Searching crystals that contain phosphorus for a given maximum zone-centre phonon frequency without LO shift

Target: a maximum zone-centre phonon frequency without LO shift of 450.0 cm⁻¹, within 20.0 cm⁻¹. Candidates: 12 crystals that contain phosphorus. Method: PET-OMat-S in UPET, one calculation at a time. Each candidate has a known bulk modulus from earlier work. The values are these:

```
candidate,bulk modulus (GPa)
Al4PN3 (Pm),145.06
ZnGeAsP (R3m),59.35
Sr4In2PN (Amm2),28.54
GaAlP2 (P3m1),79.32
MgW2P2O10 (P1),81.45
Ga3In3Sb2P4 (P3m1),52.44
InBPN (P3m1),121.78
Ti2V2Si4As3P (I4mm),139.93
Al3GaP2N2 (Pm),117.24
Ta2NbMoP4 (P3m1),195.04
Al5As2P3 (Imm2),75.69
Al5As3P2 (R3m),72.82
```

Earlier data on crystals that contain phosphorus help here. Those with a higher bulk modulus tend to have a higher maximum zone-centre phonon frequency without LO shift. So the bulk modulus points to the next candidate.

First candidate: InBPN, giving 921.8 cm⁻¹. The result is above the target. So the next pick is Sr4In2PN, with a lower bulk modulus of 28.54 GPa. It gives 340.1 cm⁻¹. The last two results define a straight line. It meets the target near a bulk modulus of 46.16 GPa. Closest left: Ga3In3Sb2P4, at 52.44 GPa, giving 338.0 cm⁻¹. The result for Ga3In3Sb2P4 moved away from the target. This goes against the rule of thumb. So the bulk modulus is not all that counts. The search goes on. Since the result is too low, the next candidate has a higher bulk modulus. This is Al5As3P2, with 72.82 GPa. Its result: 439.3 cm⁻¹. The result is within the tolerance. The search ends with this crystal.